The biaxial strain in the (0001) plane is varied until the volume per atom of Ti4CrN5 (R-3m) comes to 9.46 Å³, within 0.01 Å³. The runs use PBE in Quantum ESPRESSO 7.5. A run can be set up at 0, +0.5, +1 and +1.5 %, but not at any other setting.

A first run at +0.5 % gives 9.48 Å³. The current result is too high, and stretching a crystal usually gives it more volume. The search therefore continues with 0 %, which gives 9.42 Å³. Among the available settings, none hits the target. The results for 0 % and +0.5 % bracket 9.46 Å³, and these two settings are neighbours. The better of them is +0.5 %, with 9.48 Å³. By linear interpolation, the target would be reached at roughly +0.33 %.